Objective: one of 11 crystals that contain oxygen with a minimum direct gap of 2.12 eV, to within 0.08 eV. Method: PBEsol in GPAW, one candidate per run. From earlier calculations, the candidates have the following formation energies:

```
candidate,structure,formation energy (eV/atom)
Ca2ZrTiO6,I4/m,-3.265
NbVIn2O8,P2,-2.162
Zr2HfGeO8,C222,-3.013
MgCdSn2O6,Pmn2_1,-1.795
CaTiMoO6,P312,-2.677
MgZnMo2O8,P2,-2.091
Zr3HfO8,Pmm2,-3.527
ZrSnPb2O6,R3m,-2.024
HfWO5,C2,-2.687
AlIn3O6,R32,-1.951
TaPb2PO6,Amm2,-1.777
```

Among crystals that contain oxygen, previous calculations indicate that those with a higher formation energy mostly have a smaller minimum direct gap, which is used to select the next candidate. Initial candidate: Ca2ZrTiO6, with 2.91 eV. Since the result is too high, the next candidate has a higher formation energy. CaTiMoO6, with −2.677 eV/atom, gives 2.80 eV. The next candidate, NbVIn2O8, has a higher formation energy of −2.162 eV/atom, chosen because the last result was too high. Its result is 2.17 eV. The crystal therefore matches the target of 2.12 eV within tolerance, after three runs.